The question is at which biaxial strain in the (010) plane the band gap of Sr2TaBiO6 (Amm2) reaches 1.31 eV, within 0.02 eV. We answer it with PBE calculations in Quantum ESPRESSO 7.5. The structures used here were first relaxed with PBEsol. The tabulated values were then calculated on those fixed structures. For this question, the choice is limited to -2, -1, 0, +1 and +2 %, since those are the only settings at which runs are possible.

Run 1 is at −2 % and yields 1.45 eV. Starting from an extreme setting, the first result was too high. Settings on that side are exhausted by definition, so we move inward to 0 %. The result there is 1.20 eV.

A straight line through the last two runs reaches the target at about −0.9 %. The nearest available setting is −1 %, which gives 1.32 eV. This falls inside the tolerance, so no further runs are needed. In total the search took three runs.